This entry determines the strain along [100] under uniaxial stress at which the uniaxial stress of Cu2SiS3 (Cmc2_1) reaches -1.0 GPa, within 0.2 GPa, using r2SCAN calculations in the unnamed plane-wave code. Calculations are available only at the following settings: -2, -1, +1 and +2 %.

A first calculation at +2 % returns 2.1 GPa. The value so far is too high. Since more stretching needs more tensile stress, the next setting is +1 %, on the side this points to. It gives 1.1 GPa.

A straight line through the last two runs reaches the target at about -1.1 %. The nearest available setting is -1 %, which gives -1.1 GPa. That result meets the target of -1.0 GPa within the tolerance, so no further runs are needed.